Our goal is a crystal with a lattice parameter c of 6.6273 Å, within 0.1000 Å, among 9 crystals of space group P4/nmm that contain fluorine. With LDA in VASP, we calculate one candidate at a time until we find one.

Below you find the mean atomic mass of each candidate, taken as known before the search starts.

```
candidate  mean atomic mass (u)
BaAuTeF                     120
BaClF                        64
PbClF                        87
SrClF                        47
BaCdAsF                      86
BaCdPF                       75
CaClF                        32
BaLiTeF                      73
BaCuSF                       63
```

Among crystals of space group P4/nmm that contain fluorine, earlier results show that the lattice parameter c is mostly larger when the mean atomic mass is higher, which gives us a sensible order in which to test the candidates.

We begin the search with BaCdAsF, obtaining a lattice parameter c of 9.2458 Å. Since we are above the target, the next candidate should have a lower mean atomic mass. We choose CaClF, whose mean atomic mass is 32 u, and get 6.6344 Å. That makes this crystal the one sought, and no further candidates need to be checked.